On the share of O replaced by S required for a given density of NaTaO3 (cubic perovskite)

For NaTaO3 (cubic perovskite), the share of O replaced by S is sought at which the density comes to 5.972 g/cm³, within 0.100 g/cm³. Each run is a calculation with LDA in GPAW. The set of settings at which calculations were possible is limited to 0, 33.3, 66.7, 83.3 and 100 %.

Calculated at 0 %, the value is 7.003 g/cm³.

A value that is too high at an extreme setting leaves only one direction open. Accordingly, 33.3 % was examined next, and it gave 6.018 g/cm³.

This lies within the tolerance around the target of 5.972 g/cm³, and the search ends after two runs.